Search for the biaxial strain in the (0001) plane that gives GaInCu2O4 (P-3m1) a target in-plane stress

The question is at which biaxial strain in the (0001) plane the in-plane stress of GaInCu2O4 (P-3m1) reaches 4.649 GPa, within 0.500 GPa. Calculations with PBE+D4 in VASP 6.6.1 answer it. No runs can be made at settings other than -2.4, -1.2, +1.2 and +2.4 %.

Run 1: -1.2 %. Result: -2.663 GPa. The last result was too low. It follows from physics that more stretching needs more tensile stress. The search accordingly proceeds to +2.4 %. The run gives 4.671 GPa. This value is within the tolerance around the target of 4.649 GPa. The search is complete after two runs.